Finding the share of Ge replaced by Si that gives GeSn (I-4m2) a chosen mean nearest-neighbour distance

The question here is which share of Ge replaced by Si brings the mean nearest-neighbour distance of GeSn (I-4m2) to 2.6090 Å, with a tolerance of 0.0040 Å. The runs were done with PET-OMAD-S in UPET 0.3.1. Only the settings 0, 33.3, 66.7 and 100 % are available for runs.

The search begins with a run at 66.7 %, which gives 2.5616 Å. The result lies too low. A single run shows no direction, so we add one at 100 %, giving 2.5369 Å. A straight line through the last two runs reaches the target at about 3 %. The nearest available setting is 0 %, which gives 2.6075 Å. This result is close enough to 2.6090 Å, so we stop here.